Which of these 9 crystals of space group R-3m has a maximum atomic spin moment of 0.811 μB, to within 0.040 μB? We work through them one at a time with RPBE in SIESTA. Keep in mind that the geometries were taken from a PBEsol relaxation done beforehand.

The table below lists the density of states near the Fermi level of each candidate, taken from earlier calculations.

```
candidate  DOS within 0.2 eV of the Fermi level (states/eV per atom)
Co2NiRh                                                         1.25
Co3PtSiS2                                                       0.70
Co2RhRu                                                         1.38
Co2PtRh                                                         1.19
Co2Ni2Cu                                                        1.08
Co2Ni2Ag                                                        1.22
Co2RhIr                                                         1.40
AlCo2Rh                                                         1.19
Co3PtGeS2                                                       0.76
```

A useful guide for crystals of space group R-3m: in earlier results, a higher density of states near the Fermi level mostly came with a larger maximum atomic spin moment. We choose candidates with this in mind.

We start with Co3PtSiS2, which gives 0.763 μB. Since we fell short, we look for a higher density of states near the Fermi level. Co3PtGeS2, at 0.76 states/eV per atom, gives 0.836 μB. Co3PtGeS2 meets the target with 0.836 μB, after two runs.